# Screening crystals that contain aluminium for a target minimum direct gap

The question is which of 10 crystals that contain aluminium has a minimum direct gap of 5.8 eV, within 0.1 eV. The minimum direct gap is calculated one candidate at a time with PW91 in GPAW 26.7.0. The atomic positions and cell shapes were taken from a prior PBEsol relaxation.

The known mean atomic mass of each candidate is given in the following table.

| candidate | structure | mean atomic mass (u) |
|---|---|---|
| AlGa4Sb5 | I-4 | 91.5 |
| GaAlSb2 | R3m | 85.1 |
| InAlSb2 | R3m | 96.3 |
| ScAlInN3 | I4mm | 38.1 |
| AlNO4 | P3_221 | 17.5 |
| VAlO4 | P-42_1m | 23.7 |
| AlGaSbAs | Pmm2 | 73.3 |
| MgZrAl2O6 | Imm2 | 26.5 |
| Al2GaAs3 | P3m1 | 58.1 |
| AlGa7N8 | P3m1 | 39.2 |

The choice of candidates follows a trend seen in earlier results for crystals that contain aluminium. In these, a higher mean atomic mass usually comes with a smaller minimum direct gap.

The search begins with GaAlSb2, which gives a minimum direct gap of 0.3 eV.

The target is higher than this result. A candidate with a lower mean atomic mass is therefore chosen. AlNO4, at 17.5 u, gives 5.8 eV.

This crystal fulfils the target of 5.8 eV. The search is complete.